Here I looked for the biaxial strain in its plane that gives Sc2Ge2Se5 (single layer) an electron affinity of 5.30 eV, allowing a deviation of 0.02 eV. All runs used LDA in Quantum ESPRESSO 7.5. Since the calculations can only be done at -1, 0, +1 and +2 %, the question really comes down to which of these settings gets closest.

At 0 %, the starting point, the result is 5.08 eV. Since the result falls short and one run says nothing about the direction, the next step is simply a test at −1 %. That gives 4.95 eV. From the last two runs, a linear estimate gives about +1.7 %. Taking the nearest available setting, +2 %, the result is 5.31 eV. That is close enough to 5.30 eV, so no further runs were needed.